At which biaxial strain in the (11-20) plane does the band gap of ScAl2GaO6 (R3) come to 4.22 eV, within 0.02 eV? Calculations with PBE in VASP are used to answer this. Only the following settings can be computed: -1.6, -0.8, 0, +0.8 and +1.6 %.

The first run, at 0 %, gives 4.42 eV. This is above the target, and one run does not show which direction lowers it, so a second run is made at -0.8 %. It gives 4.49 eV. Fitting a straight line to the last two results puts the target near +2.29 %. The run is made at +1.6 %, the nearest available setting, giving 4.21 eV. This run is within the tolerance. No further settings are tried.